For IrWMoO9 (P4mm), the pressure is to be found at which the volume per atom comes to 13.2 Å³, with a tolerance of 0.1 Å³. The runs are done with PBEsol in VASP. No settings other than 0, 3, 6 and 12 GPa are accessible for the runs.

A first run at 3 GPa gives 13.4 Å³. It is known that pressure lowers the volume per atom. With the current value too high, the search was therefore moved to 6 GPa, which gave 13.2 Å³. Since the tolerance is satisfied, the search stops at this point, after two runs.